Finding the pressure that gives GaAlP2 (P3m1) a target volume per atom

The goal is a volume per atom of 19.91 Å³, within 0.07 Å³, for GaAlP2 (P3m1), and the setting we vary is the pressure. All runs use r2SCAN in VASP. The calculations can only be carried out at 0, 2, 4, 6 and 8 GPa, so the answer has to come from among these settings.

The first run, at 0 GPa, gives 20.36 Å³. Our current value is too high. Physics points the way here: pressure lowers the volume per atom. Following that, we moved to 4 GPa and obtained 19.54 Å³. From a straight line through the previous two points, the target should lie at roughly 2.2 GPa. Running at the nearest setting, 2 GPa, gives 19.93 Å³. The result is within the tolerance, which completes the search after three runs.